Our task is to find, among 10 films that contain mercury, a crystal whose electron affinity is 2.80 eV, within 0.07 eV. Each candidate is calculated in turn with HSE06, using VASP 6.6.1. The crystal structures used here had been relaxed beforehand with PBE.

Below is the band gap of each candidate, taken from earlier calculations.

| candidate | crystal structure | film | band gap (eV) |
|---|---|---|---|
| HgCdSe2(110) | Pmn2_1 | 11.4 Å | 1.5 |
| TiHgN2(11-20) | P3m1 | 6.9 Å | 2.4 |
| Na2HgO2(110) | – | 7 Å, Hg at the surface | 3.4 |
| CdHgTeS(11-20) | P3m1 | 8.9 Å | 1.8 |
| Cu2HgI4(101) | I-42m | 5.6 Å | 2.4 |
| CdHgS2(11-20) | R3m | 6.3 Å | 2.2 |
| HgSe(110) | zinc blende | 15.5 Å | 0.7 |
| CdHgTeSe(11-20) | R3m | 4.6 Å | 2.3 |
| Hg2As3I(001) | C2/c | 4.2 Å | 2.0 |
| HgCdTe2(11-20) | R3m | 4.7 Å | 2.2 |

To choose the next candidate, we use a trend seen in earlier results for films that contain mercury: where the band gap is larger, the electron affinity is mostly smaller.

Starting with CdHgTeSe(11-20), we obtain 3.58 eV.

This is too high, so we turn to a crystal with a larger band gap: Na2HgO2(110), whose band gap is 3.4 eV. It gives 2.45 eV.

We fall short of the target, so the next candidate is TiHgN2(11-20), with a smaller band gap of 2.4 eV. Its result is 2.76 eV.

The search is finished, since this crystal comes close enough to 2.80 eV. It took three runs.